Find the biaxial strain in the (001) plane for which the strain normal to the plane of Li3Co4O4F3 (I4/mmm) is −1.69 %, to within 0.20 %. The strain normal to the plane comes from PET-OMat-S calculations in UPET 0.3.1. The available settings are -2, -1, +1 and +2 %. There are no runs at any other setting.

The first run is at +1 % and gives −0.82 %. We know that a crystal that is stretched in a plane usually gets thinner across it. With the current value too high, that points to +2 %, and the run there gives −1.58 %. Inside the tolerance. The search finishes after two runs.